The question is which of 11 sheets that contain antimony has a band gap of 0.64 eV. A tolerance of 0.03 eV is allowed. Each candidate is calculated one at a time with PBE in GPAW.

The mean nearest-neighbour distances below are taken from earlier calculations, one per candidate.

| candidate | mean nearest-neighbour distance (Å) |
|---|---|
| Bi3SbTe2Se4 | 2.911 |
| GaSnSbSe4 | 2.792 |
| BiSb5Te3Se6 | 2.891 |
| Bi2Sb2Te3Se2S | 2.873 |
| BSb | 2.149 |
| VSbS4 | 2.419 |
| ScSnSbSe4 | 2.813 |
| In2Sb2Te3Se3 | 2.828 |
| Ga3Sb2N | 2.128 |
| CoSb2S4 | 2.542 |
| Bi2Sb2Te3SeS2 | 2.836 |

The choice rests on earlier results for sheets that contain antimony. There, a larger mean nearest-neighbour distance mostly comes with a larger band gap.

We start with Ga3Sb2N. The result is 0.00 eV. The value falls short of the target. We pick a larger mean nearest-neighbour distance. GaSnSbSe4 has 2.792 Å and yields 0.36 eV. This is too low. So a crystal with a larger mean nearest-neighbour distance comes next. That is BiSb5Te3Se6, with a mean nearest-neighbour distance of 2.891 Å. It gives 0.80 eV. A linear estimate asks for a mean nearest-neighbour distance of about 2.855 Å. Of the remaining crystals, Bi2Sb2Te3Se2S is nearest, with 2.873 Å. This gives 0.66 eV. This crystal is the one we were looking for. The search ends.